Goal: find the biaxial strain in the (0001) plane at which the mean nearest-neighbour distance of HfTiC (R3m) reaches 2.1656 Å, within 0.0010 Å. Calculations with PBE in VASP. We can compute at -1, -0.5, 0, +0.5 and +1 %, and at no setting in between.

The first calculation, at 0 %, returns 2.1754 Å.

Current result: too high. Because stretching a crystal usually moves its atoms apart, -0.5 % is the setting to try next. The run gives 2.1705 Å.

Straight-line estimate: -1.00 %. Next run at -1 %, the nearest available, returns 2.1659 Å.

The target is met within tolerance after three runs. No further runs.